### Finding the pressure that gives AlMoN2 (P-3m1) a chosen density

In this search, the setting that changes is the pressure, and the goal is a density of 6.79 g/cm³ for AlMoN2 (P-3m1), within 0.01 g/cm³. All runs use PBE in VASP 6.6.1. It helps to keep in mind that the calculations cover just 0, 1.5, 3 and 6 GPa, and nothing beyond these settings.

We begin at 0 GPa, which gives 6.71 g/cm³.

The value so far is too low. Since pressure raises the density, the next setting to try is 1.5 GPa, on the side this points to. It gives 6.75 g/cm³.

A linear estimate from the last two runs puts the target near 3.0 GPa. The nearest setting we can use is 3 GPa, and it yields 6.78 g/cm³.

This is close enough to the target of 6.79 g/cm³, so the search stops after three runs.